Goal: find the strain along [001] under uniaxial stress at which Co3Ni2Si10 (C2/m) has a volume per atom of 12.61 Å³, within 0.01 Å³. We use PBEsol calculations in the unnamed plane-wave code. The data set covers -2, -1, 0, +1 and +2 % and no other settings.

The search begins at +2 %, with a result of 12.74 Å³.

The current value is too high. The next setting is 0 %, because stretching a crystal usually gives it more volume. The result is 12.61 Å³.

The run at 0 % gives 12.61 Å³ and meets the target of 12.61 Å³. It took two runs in all.